At which biaxial strain in the (001) plane does the minimum direct gap of MgCl2 (rutile) come to 4.097 eV, within 0.007 eV? This was determined from PBE+D3 calculations in CP2K. Within this study, runs can be made at -2, -1, 0, +1 and +2 % and at no other setting.

The first run, at 0 %, gives 4.155 eV. To establish a direction after this too-high value, we calculated at -2 %, obtaining 4.253 eV.

From a straight line through the two most recent points, the target lies at roughly +1.2 %. At +1 %, the closest setting available, we obtain 4.114 eV. Continuing beyond the previous setting to +2 % gives 4.078 eV. Linear interpolation between the results for the adjacent settings +1 % and +2 % reaches the target of 4.097 eV at about +1.5 %, but no available setting lies there. Both results fall outside the tolerance, and the closer one, 4.114 eV, belongs to +1 %.

All calculations from this search appear in the following table, in the order in which they were run.

```
strain (%)  minimum direct gap (eV)
0                             4.155
-2                            4.253
1                             4.114
2                             4.078
```